The aim is to find the biaxial strain in the (0001) plane at which Li2IrReO6 (R3) has a strain normal to the plane of -1.9 % to within 0.2 %. Each run is a PBEsol calculation in VASP 6.6.1. No settings other than -2, -1, +1 and +2 % can be run.

We start at +1 % and obtain -1.1 %. The value so far is too high. Since a crystal that is stretched in a plane usually gets thinner across it, the next run uses +2 %, which gives -2.3 %. Between the neighbouring settings +1 % and +2 %, the result crosses -1.9 %, but neither setting lands within the tolerance. The nearest result is -2.3 %, at +2 %. Interpolating linearly between the two gives about +1.7 % for the target.